The aim is to find the pressure at which ScAuGe (P6_3mc) has a mean nearest-neighbour distance of 2.6329 Å to within 0.0030 Å, using WC in Quantum ESPRESSO. Calculations can only be run at the following settings: 0, 2.5, 5 and 10 GPa.

The first run, at 10 GPa, gives 2.6061 Å. Because pressure usually brings the atoms closer together, a result that is too low calls for a move towards 5 GPa. That run gives 2.6322 Å. This is close enough to 2.6329 Å, and the search ends after two runs.